This search varies the thickness of a film with (10-10) faces for BP (wurtzite). The target is an ionisation energy of 5.17 eV, give or take 0.01 eV. The calculations use r2SCAN in VASP 6.6.1. Calculations can be done for 8.3, 11, 13.8 and 16.5 Å and for no other setting.

The first run, at 16.5 Å, gives 5.05 eV. The first run sat at the edge of the available settings. Its value came out too low. All remaining candidates lie on one side, and 11 Å is next. It yields 5.17 eV. This is within the tolerance of the target, 5.17 eV. The search ends here, after two runs.